Among 15 films with (001) faces, a crystal is sought whose work function equals 4.237 eV to within 0.050 eV. Candidates are calculated one after the other with PBEsol in GPAW. Values of the mean nearest-neighbour distance, known from earlier calculations, are tabulated below for all candidates.

```
candidate       crystal structure                     film  mean nearest-neighbour distance (Å)
AlIn4(001)                      –  13 Å, Al at the surface                                 2.92
LiAlSi(001)                P4/nmm                    6.6 Å                                 2.67
Pt2SiGe(001)               P2_1/c                   11.0 Å                                 2.41
FeNi(001)                    Pmma                    4.3 Å                                 2.41
TiSe(001)                    Pnma                   12.3 Å                                 2.50
Ru2SiGe(001)                 P2_1                   14.3 Å                                 2.40
Ni3Ru2(001)                     –   9 Å, Ru at the surface                                 2.45
Ge2SnSb3(001)                   –   9 Å, Ge at the surface                                 2.86
TaW2Si2Ge(001)                  –  12 Å, Ta at the surface                                 2.62
W2Mo(001)                  I4/mmm                    9.4 Å                                 2.65
CoNi2Si6(001)                Immm                   11.4 Å                                 2.30
Ta2NbSi6(001)                C222                   19.7 Å                                 2.57
AlPt(001)                   P2_13                    7.3 Å                                 2.53
TiNiSi2(001)                 Pmmn                    4.8 Å                                 2.36
CoNiSi2(001)                 P2_1                    4.4 Å                                 2.27
```

The choice is guided by earlier results for films with (001) faces, in which those with a larger mean nearest-neighbour distance mostly have a smaller work function.

The search begins with Ru2SiGe(001), which gives 4.627 eV.

Since the value is too high, a candidate with a larger mean nearest-neighbour distance follows, namely AlPt(001) with 2.53 Å. The calculation gives 4.594 eV.

This is too high, so a crystal with a larger mean nearest-neighbour distance is taken next: W2Mo(001), whose mean nearest-neighbour distance is 2.65 Å. It gives 4.253 eV.

This crystal is therefore the one sought, and the search ends.